TiTa2Nb3C6 (Pm) and strain along [010] under uniaxial stress: a step-by-step search for a wanted density

In this example we want to find the strain along [010] under uniaxial stress at which the density of TiTa2Nb3C6 (Pm) comes to 9.652 g/cm³, within 0.010 g/cm³. We answer this with calculations using r2SCAN in VASP. Only -3.6, -2.4, -1.2 and 0 % are available as settings for the runs, and any answer must be chosen from among them.

At −3.6 %, the starting point of the search, the result is 9.717 g/cm³. Since the result so far is too high and since stretching a crystal usually lowers its density, the sensible next step is −2.4 %. Running it gives 9.655 g/cm³. The result lies within the tolerance, which means the search is finished. Reaching 9.652 g/cm³ took two runs.